## Finding the strain along [001] under uniaxial stress that gives SiC (zinc blende) the wanted mean nearest-neighbour distance

Goal: the strain along [001] under uniaxial stress that brings the mean nearest-neighbour distance of SiC (zinc blende) to 1.8856 Å, within 0.0008 Å. Each run is a calculation with LDA in VASP. Runs are possible only at the following settings: -2.4, -1.2, 0, +1.2 and +2.4 %.

At -1.2 % the result is 1.8758 Å. So far the result is too low. It is known that stretching a crystal usually moves its atoms apart. That points to 0 % as the next setting, and it gives 1.8792 Å. The straight line through the two latest points crosses the target at roughly +2.3 %. At +2.4 %, the nearest setting, the value is 1.8871 Å. Between 0 % and +2.4 % the value passes the target, so +1.2 % is next. It gives 1.8830 Å. Between +1.2 % and +2.4 % the result passes the target of 1.8856 Å, but neither of these two neighbouring settings lands within the tolerance. The nearest result is 1.8871 Å, from +2.4 %. A straight-line estimate puts the target at about +2.0 %.